For ZrMo2 (cubic Laves), the question was at which biaxial strain in the (001) plane its c-axis Drude plasma energy would equal 5.37 eV, to within 0.02 eV. Runs with PBEsol in the unnamed plane-wave code were made to answer it. Only the settings -2.4, -1.2, +1.2 and +2.4 % were available for the runs.

The first value obtained, at -1.2 %, was 5.25 eV.

Too low a value had been obtained, and with only one run the direction was unclear. At +1.2 %, the second run gave 5.00 eV.

Drawing a straight line through the last two results placed the target near -2.4 %. The closest setting available was -2.4 %, and it gave 5.36 eV.

This was within the tolerance, and the search ended there.